I tried to identify which of 12 films that contain copper has an ionisation energy matching 5.26 eV within 0.05 eV. For this I ran PBE calculations in VASP 6.6.1, one candidate at a time. For the geometry of each crystal I used structures relaxed earlier with PBEsol. From earlier calculations, I already knew the band gap of each candidate. These values are listed here:

| candidate | crystal structure | film | band gap (eV) |
|---|---|---|---|
| CuCl(110) | zinc blende | 9.4 Å | 1.16 |
| BaCu2S2(100) | I4/mmm | 3.9 Å | 0.33 |
| InCuSe2(11-20) | P3m1 | 6.1 Å | 0.65 |
| CuBS2(110) | I-42d | 3.5 Å | 2.14 |
| InCuTe2(110) | I-42d | 8.7 Å | 0.82 |
| InCu3O2(0001) | R-3m | 13.0 Å | 0.32 |
| GaCuSe2(110) | I-42d | 4.0 Å | 1.88 |
| CuAgSnSe3(010) | Cm | 6.2 Å | 0.16 |
| Cu2O(111) | Pn-3m | 7.3 Å | 0.60 |
| CuAgS(100) | Cmcm | 5.9 Å | 1.69 |
| GaCuSeS(010) | Cc | 15.4 Å | 0.95 |
| CuAsS(100) | Pnma | 11.3 Å | 0.19 |

For films that contain copper, earlier results suggest that the ionisation energy is mostly higher when the band gap is larger. I used this rule to pick candidates.

I started with CuBS2(110), which gave 5.83 eV. Because the result was too high, I looked for a smaller band gap and chose CuAgS(100) at 1.69 eV. I got 5.40 eV. This was too high, so I chose a crystal with a smaller band gap next: CuCl(110), whose band gap is 1.16 eV. It gave 5.23 eV. That meets the target of 5.26 eV within the tolerance, so this is the crystal I wanted, found after three runs.